A crystal with an ionisation energy of 5.324 eV within 0.090 eV is sought among 12 films with (11-20) faces. The calculations, performed one candidate at a time, employ PBE in CP2K. All calculations were performed on structures previously relaxed at the PBEsol level.

The following table gives the band gap of the candidates, taken from previous calculations.

```
candidate          crystal structure             film  band gap (eV)
VGe2Sb(11-20)                    R3m            3.6 Å           0.31
ZnGeN2(11-20)                   P3m1            7.9 Å           0.18
CdPbSeS(11-20)                   R3m            6.3 Å           1.64
Si3Ge(11-20)                     R3m  5.8 Å, H-capped           1.62
AlGaO3(11-20)                    R3c            4.9 Å           2.05
SiGe2C(11-20)                   P3m1            7.0 Å           0.27
ScAgS2(11-20)                    R3m            7.4 Å           1.70
K2ZnCdBi2(11-20)               P-6m2            9.6 Å           0.63
CsBiF6(11-20)                    R-3           12.0 Å           2.98
CaMgTe2(11-20)                  P3m1            7.1 Å           2.25
La2MgTiO6(11-20)                 R-3            8.4 Å           3.15
Hg5Te2Se2S(11-20)                R3m            8.8 Å           0.79
```

Within films with (11-20) faces, a larger band gap has mostly been found together with a higher ionisation energy in previous results, and this observation informs which candidate is examined next.

We begin with Si3Ge(11-20), for which the ionisation energy comes out as 4.814 eV.

This result is too low, so a crystal with a larger band gap is chosen next: AlGaO3(11-20), with a band gap of 2.05 eV. It gives 6.798 eV.

From a straight line through the last two results, a band gap of about 1.73 eV is expected to meet the target. The remaining candidate nearest to this is ScAgS2(11-20), at 1.70 eV, giving 5.688 eV.

The linear estimate based on the preceding two results gives a band gap of roughly 1.59 eV. We therefore calculate CdPbSeS(11-20) (1.64 eV), the closest remaining candidate, and obtain 5.381 eV.

After four runs, CdPbSeS(11-20) is found to meet the target, with 5.381 eV.